For AlGa2As3 (Imm2), we want a mean nearest-neighbour distance of 2.4865 Å (within 0.0004 Å) and ask which strain along [010] under uniaxial stress gives it. Calculations with PBE in VASP 6.6.1 were used to find out. Only the settings -0.8, 0, +0.8 and +1.6 % were possible for the runs.

At 0 %, the result is 2.4834 Å. Our current value is too low. From physics we expect that stretching a crystal usually moves its atoms apart. Following that, we chose +0.8 %, and it gave 2.4866 Å. That lies within the tolerance of the target, so no more runs are needed. An interpolation between the runs puts the exact value of 2.4865 Å at about +0.775 %.